The question is which of 15 crystals that contain lutetium has a longitudinal speed of sound of 3.26 km/s, within 0.20 km/s. We calculate the longitudinal speed of sound one candidate at a time, with MACE-MPA-0 in MACE.

Earlier calculations give the mean nearest-neighbour distance of each candidate, as listed below.

```
candidate  structure  mean nearest-neighbour distance (Å)
LuVIn           Fmm2                                2.945
LuYO3           C2/m                                2.230
LuSc2AlO6         R3                                2.007
LuTiN2        P4/mmm                                2.242
LuScAl2O6      P-3m1                                1.933
LuPdGe        P6_3mc                                2.690
Lu2TiNbO7         Cm                                1.960
LuScGa2O6      P-3m1                                2.001
LuInSi2O7         C2                                1.740
RbLuAsI          R3m                                3.065
Lu2Ti2O7       Fd-3m                                2.019
K2LaLuS4        C2/m                                2.867
LuYCu6          R-3m                                2.552
LuAlSe3         C2/m                                2.583
Na2LaLuS4       C2/m                                2.787
```

Earlier results for crystals that contain lutetium show that those with a larger mean nearest-neighbour distance mostly have a lower longitudinal speed of sound, and this guides the choice. First we calculate LuScAl2O6 and obtain 7.48 km/s. That is too high, so we turn to a crystal with a larger mean nearest-neighbour distance: RbLuAsI, whose mean nearest-neighbour distance is 3.065 Å. It gives 2.11 km/s. The straight line through the two most recent results meets the target at a mean nearest-neighbour distance near 2.823 Å. So Na2LaLuS4 is next, at 2.787 Å, and it gives 4.05 km/s. If we draw a straight line through the last two results, the target falls at a mean nearest-neighbour distance of roughly 2.900 Å. The closest candidate left is K2LaLuS4, at 2.867 Å, which yields 4.26 km/s. K2LaLuS4 did not behave as the rule of thumb predicts, since its result moved away from the target. So the mean nearest-neighbour distance is not everything, and we continue. Since the value is too high, we pick a candidate with a larger mean nearest-neighbour distance. That is LuVIn, at 2.945 Å, which yields 3.32 km/s. The search is complete after five runs, since this crystal meets the requirement.